# A search over crystals of space group I4/mcm for a given volume per atom

The task is to pick out, from 11 crystals of space group I4/mcm, a crystal whose volume per atom is 12.036 Å³ within 0.500 Å³. Each candidate is calculated in turn with PBE, using VASP.

For every candidate the mean atomic mass is already available, as shown in the following table.

```json
[
  {"candidate": "Ta4CrSiGe2", "mean atomic mass (u)": 118.64},
  {"candidate": "MnSn2", "mean atomic mass (u)": 97.45},
  {"candidate": "TiV2Sn", "mean atomic mass (u)": 67.12},
  {"candidate": "Tb5Co2Pb", "mean atomic mass (u)": 139.96},
  {"candidate": "Mn3SiC", "mean atomic mass (u)": 40.98},
  {"candidate": "Hf2Al", "mean atomic mass (u)": 127.99},
  {"candidate": "CaRuO3", "mean atomic mass (u)": 37.83},
  {"candidate": "Ta2Ir", "mean atomic mass (u)": 184.71},
  {"candidate": "Dy4HoNi2Bi", "mean atomic mass (u)": 142.66},
  {"candidate": "BaHfS3", "mean atomic mass (u)": 82.40},
  {"candidate": "LuNi9Si4", "mean atomic mass (u)": 58.25}
]
```

Among crystals of space group I4/mcm, a higher mean atomic mass has mostly gone with a larger volume per atom in earlier results. That helped decide which candidate to try.

The first calculation, for BaHfS3, gave 24.694 Å³. The value is too high, so the next choice was CaRuO3, whose mean atomic mass is lower at 37.83 u. It came out at 11.720 Å³. Since that is close enough to 12.036 Å³, this crystal is the one the search was meant to find, and the search ends after two runs.